The formation energy of Ag5Hg4 (I4/mmm) as a function of share of Ag replaced by Pd

The goal is a formation energy of 0.003 eV/atom for Ag5Hg4 (I4/mmm), with a tolerance of 0.008 eV/atom. We vary the share of Ag replaced by Pd and calculate each case with PBEsol in VASP 6.6.1. Runs can only be made at 0, 20, 60, 80 and 100 %.

At 100 %, the starting point, the value comes out as -0.153 eV/atom.
The opening run, at one extreme of the settings, fell short of the target. Because of this, only settings on one side are left. We try 60 % next and obtain -0.109 eV/atom.
The direction was right and the step too short. A run further on, at 0 %, gives 0.008 eV/atom.
This is within the tolerance of the target, so the search ends after three runs.